**The film height of NbWTe4 (single layer) as a function of biaxial strain in its plane: locating a target value**

Using r2SCAN in the unnamed plane-wave code, we search for the biaxial strain in its plane at which the film height of NbWTe4 (single layer) equals 3.66 Å, give or take 0.01 Å. Since calculations could be done at 0, +1, +2 and +3 % only, the question must be answered among these values.

A first calculation at +2 % yields 3.70 Å. Too high so far. Since one run alone does not show which way to go, a second one follows at 0 %, yielding 3.78 Å. From a straight line through the two latest points, the target should lie at roughly +3.0 %. A run at +3 %, the nearest setting to this, yields 3.66 Å. We have thus reached 3.66 Å within the tolerance, and the search finishes here.